We calculate the volume per atom of Nb2Cr2CN (P4mm) with PBEsol in VASP at several values of the biaxial strain in the (001) plane until it equals 10.738 Å³ within 0.020 Å³. Only the settings -2.25, -1.5, -0.75 and 0 % are available for runs.

Start at 0 %, which gives 11.089 Å³. Value too high. Since stretching a crystal usually gives it more volume, next: -0.75 %, giving 10.974 Å³.

The last two runs, joined by a straight line, point to about -2.29 %. At -2.25 %, the closest available, the result is 10.737 Å³. The target of 10.738 Å³ is met within the tolerance, and the search stops here.